**Crystals that contain gallium: locating a target minimum direct gap**

Among 12 crystals that contain gallium, the one sought has a minimum direct gap of 1.24 eV, allowing 0.07 eV. Its minimum direct gap is obtained candidate by candidate with WC in GPAW 26.7.0. Structural relaxation preceded these calculations and was done with PBEsol. For every candidate the mean atomic mass is already available:

| candidate | mean atomic mass (u) |
|---|---|
| Al2GaInN4 (P-42m) | 36.8 |
| GaIn2P3 (Imm2) | 65.4 |
| Ga3As2P (Pmn2_1) | 65.0 |
| ZnGa4CdO8 (F-43m) | 41.8 |
| AlGa2P3 (I-4m2) | 43.2 |
| AlGaInAs3 (Imm2) | 72.7 |
| Ga3SbAsP (Imm2) | 72.8 |
| GaPO4 (I-4) | 27.4 |
| AlGaCu2O4 (P-3m1) | 36.0 |
| ScGaCu2O4 (C2/m) | 38.2 |
| GaBAs2 (I-42d) | 57.6 |
| GaIn2P3 (I-4m2) | 65.4 |

In earlier results for crystals that contain gallium, crystals whose mean atomic mass is higher mostly had a smaller minimum direct gap. The search follows this rule within the family.

Starting with AlGaInAs3 gives 0.44 eV. With the result too low, GaIn2P3 (Imm2) is chosen for its lower mean atomic mass of 65.4 u. It returns 0.79 eV. From a linear estimate the target lies near a mean atomic mass of 56.0 u. Among the candidates left, GaBAs2 at 57.6 u is closest. It returns 0.91 eV. Linear estimate: a mean atomic mass near 36.1 u. The closest remaining candidate is AlGaCu2O4, at 36.0 u, with a result of 2.12 eV. Since the result exceeds the target, AlGa2P3 follows, its mean atomic mass being higher at 43.2 u. The result is 1.69 eV. No match was found. Judging by the results gathered and the rule used to steer the search, the expected mean atomic mass lies between 43.2 u and 57.6 u, but none of the candidates not yet tried falls within it. Of the crystals computed, GaBAs2 came closest, at 0.91 eV.